**Target volume per atom for Mg2Zn3O5 (Imm2): search over biaxial strain in the (010) plane**

The aim is to find the biaxial strain in the (010) plane at which Mg2Zn3O5 (Imm2) has a volume per atom of 11.66 Å³, to within 0.04 Å³. Calculations use PBEsol in VASP. The setting can take the values -3, -1.5, 0, +1.5 and +3 %, and runs at intermediate settings are not possible.

The search begins at 0 %, which gives 11.86 Å³.
Setting −3 % is tried next and gives 11.49 Å³. The choice follows from the last result being too high, since stretching a crystal usually gives it more volume.
The straight line through the last two results meets the target at roughly −1.6 %. Running at the nearest setting, −1.5 %, gives 11.67 Å³.
This meets the target: at −1.5 % the value is 11.67 Å³, after three runs.